The task is to find, among 13 crystals of space group R3m that contain phosphorus, a crystal whose transverse speed of sound is 3.1 km/s within 0.1 km/s. I run SevenNet-l3i5 in SevenNet 0.13.0 for one candidate after another.

From earlier calculations I already know the mean nearest-neighbour distance of every candidate:

```
candidate   mean nearest-neighbour distance (Å)
GaInP2                                    2.430
In2SbP                                    2.666
AlGa4AsP4                                 2.387
Ga6InSb5P2                                2.562
AlBP2                                     2.057
Ga4Sb2AsP                                 2.505
Al4GaSb3P2                                2.517
In5As4P                                   2.647
Al5SbAs3P                                 2.477
In5SbAs3P                                 2.672
GaIn3Sb2P2                                2.652
CdGeAsP                                   2.436
Ga5SbAs3P                                 2.468
```

For crystals of space group R3m that contain phosphorus, a larger mean nearest-neighbour distance has mostly gone with a lower transverse speed of sound in earlier results, and this guides my choice. My first calculation is for GaIn3Sb2P2, which gives 1.9 km/s. I need a higher value, so I go to a crystal with a smaller mean nearest-neighbour distance. For AlGa4AsP4, with 2.387 Å, I get 3.1 km/s. This is the crystal I was looking for, so the search ends after two runs.